Which of 11 crystals of space group Pmmm has a mean nearest-neighbour distance of 2.720 Å, to within 0.030 Å? The mean nearest-neighbour distance is calculated for one candidate at a time, with PBE in GPAW. We already know the mean atomic mass of all the candidates. The values are listed below.

| candidate | mean atomic mass (u) |
|---|---|
| Hf2SiGe | 114 |
| HfTiWMoO8 | 53 |
| Na2In3Sn2Pb | 104 |
| NbCoNiRu | 78 |
| IrWO4 | 73 |
| CaCuSO | 38 |
| MnCoNiPd | 70 |
| Zr2TiVSi4 | 49 |
| CuRh3 | 93 |
| MnNi3 | 58 |
| Sc4AlInOs2 | 88 |

Earlier results for crystals of space group Pmmm show that those with a higher mean atomic mass mostly have a larger mean nearest-neighbour distance, and we use this to guide the choice.

1. For MnNi3, the first candidate, the calculated mean nearest-neighbour distance is 2.489 Å.
2. The result is below the target, so we move to a crystal with a higher mean atomic mass. We choose IrWO4 (73 u), which gives 1.981 Å.
3. The result for IrWO4 moved away from the target, against the rule of thumb, so the mean atomic mass is not all that matters. The search continues. To bring the value up, we pick a crystal with a higher mean atomic mass: Hf2SiGe, at 114 u. This gives 2.730 Å.

The target of 2.720 Å is met within the tolerance, so this is the crystal we wanted.